Crystals of three elements and their mean nearest-neighbour distances: finding the one we needed

The question was which of 13 crystals of three elements had a mean nearest-neighbour distance of 2.781 Å, within 0.040 Å. We calculated the mean nearest-neighbour distance one candidate at a time, with PET-MAD-S 1.6 in UPET 0.3.1.

The table below gave the mean atomic mass of each candidate, known before the search started.

| candidate | structure | mean atomic mass (u) |
|---|---|---|
| Zn6Te5Se | P-3m1 | 92.4 |
| ScGaO3 | R3 | 32.5 |
| ZrV3C4 | R-3m | 36.5 |
| Y2Mg3Cd5 | Amm2 | 81.3 |
| TaNbN | P3m1 | 96.0 |
| Si6Ge7Sn | R3m | 56.8 |
| Mg2SeS | Pmc2_1 | 39.9 |
| Mg10TlCd | C2 | 46.7 |
| Cu2TeS | I-42d | 71.7 |
| ZnCd2Pd | Pmm2 | 99.2 |
| TaNb7N8 | Fmm2 | 59.0 |
| Ti2CN | Pnnm | 30.4 |
| La4Bi3Sb | Pm-3m | 163.0 |

The choice was guided by earlier results for crystals of three elements, where those with a higher mean atomic mass mostly also had a larger mean nearest-neighbour distance.

Our first calculation was for La4Bi3Sb and gave a mean nearest-neighbour distance of 3.314 Å. That was too high, so the next crystal had a lower mean atomic mass. It was ZnCd2Pd, with 99.2 u, and it gave 2.784 Å. That result met the target, and we were done after two runs.